Calculations with PBEsol in GPAW tell us at which strain along [1-100] under uniaxial stress the transverse strain of InP (wurtzite) equals -0.21 % within 0.04 %. Only the settings -1.6, -0.8, +0.8 and +1.6 % are available for a run, and the search stays within them.

Starting at -0.8 %, we find 0.22 %. At this point the value is too high. The next run uses +1.6 %, because a crystal that is stretched in one direction usually shrinks across it, and it gives -0.44 %. A linear estimate from the last two runs puts the target near +0.76 %. We run the nearest available setting, +0.8 %, and obtain -0.22 %. This lies within the tolerance, so the search stops after three runs.